Calculations with PBEsol in VASP are used to find the biaxial strain in the (0001) plane at which Al2AsP (R3m) has a volume per atom of 21.3 Å³, to within 0.1 Å³. The choice is limited to -2.4, -1.2, 0, +1.2 and +2.4 %, because runs were possible only at these settings.

The search begins at 0 %, and the result there is 21.7 Å³. Up to this point the value was too high. It is known that stretching a crystal usually gives it more volume, so the search moved to −2.4 % and obtained 20.9 Å³. A straight line through the last two runs reaches the target at about −1.2 %. The nearest available setting is −1.2 %, which gives 21.3 Å³. The result lies close enough to 21.3 Å³ to count as a match, and the search stopped here.